The task is to find, among 12 crystals of space group Imm2, a crystal whose density is 4.6 g/cm³, allowing a deviation of 0.2 g/cm³. We calculate the candidates one after another with PET-OMat-S in UPET. The following table lists the known mean atomic mass of each crystal.

```
candidate    mean atomic mass (u)
Al2GaIn2Sb5                    96
Ga3AsN2                        52
TiNbWN3                        61
B7As2P3N2                      25
TiGeO4                         31
YScAlN3                        34
SiGeSn                         73
Ga4InAs5                       77
HfPtSe2S2                      99
Ru3Mo                         100
SiGe7Sn2                       77
Si3GeC2                        30
```

Within crystals of space group Imm2, earlier results show that the density is mostly higher when the mean atomic mass is higher. This observation guides the choice that follows.

We begin with TiGeO4. Its density comes out as 3.1 g/cm³.

Since the value is too low, the next candidate should have a higher mean atomic mass. We take Ga3AsN2 (52 u) and find 5.8 g/cm³.

The last two results define a straight line, which reaches the target at a mean atomic mass of approximately 43 u. The remaining candidate nearest to this is YScAlN3, with 34 u, and it gives 4.8 g/cm³.

Since the value lies within the tolerance, this is the crystal we set out to find. In total the search required three runs.